We seek the biaxial strain in the (001) plane at which ScAg (CsCl type) has a mean nearest-neighbour distance of 2.9746 Å, to within 0.0004 Å, and determine it with PET-OMat-S calculations in UPET. For this question the available settings are -1, -0.5, 0, +0.5 and +1 %, and the answer must be drawn from among them.

Starting at −1 %, we find 2.9731 Å. It helps here to recall that stretching a crystal usually moves its atoms apart. The value obtained so far is too low, so the next run uses 0 %, on the side this indicates, and yields 2.9767 Å.

By a linear estimate from the two latest runs the target lies at about −0.58 %, so the next run is made at −0.5 %, the nearest setting available. It gives 2.9748 Å. The result meets the target of 2.9746 Å within the tolerance, which ends the search after three runs.

The following table summarizes the runs just described, listed in the order in which they were made.

```
strain (%)	mean nearest-neighbour distance (Å)
-1	2.9731
0	2.9767
-0.5	2.9748
```